### Search over strain along [100] under uniaxial stress for a chosen volume per atom of Cu3SbS4 (I-42m)

Target: a volume per atom of 18.99 Å³ for Cu3SbS4 (I-42m), within 0.01 Å³. Setting varied: strain along [100] under uniaxial stress. Each run is calculated with PBEsol in the unnamed code. Runs are available only at the following settings: -2, -1, 0, +1 and +2 %.

The search starts at 0 %, where the result is 18.95 Å³.

The current value is too low. Since stretching a crystal usually gives it more volume, the next run uses +1 %, which gives 18.99 Å³.

With this result inside the tolerance, the workflow finishes after two runs.